## Finding the biaxial strain in the (001) plane that gives SnO (P4/nmm) a chosen density

At which biaxial strain in the (001) plane does the density of SnO (P4/nmm) come to 6.63 g/cm³, within 0.01 g/cm³? The following runs with LDA in CP2K 2026.2 settle this. The workflow can run calculations only at -1.6, -0.8, 0, +0.8 and +1.6 %.

A first run at 0 % yields 6.71 g/cm³. The next run uses +1.6 %. It was chosen because the value so far is too high and because stretching a crystal usually lowers its density. The result is 6.57 g/cm³. Drawing a straight line through the last two results, we expect the target near +0.91 %. We run the closest available setting, +0.8 %, and get 6.63 g/cm³. That is close enough to 6.63 g/cm³ to fall within the tolerance, and the search stops after three runs.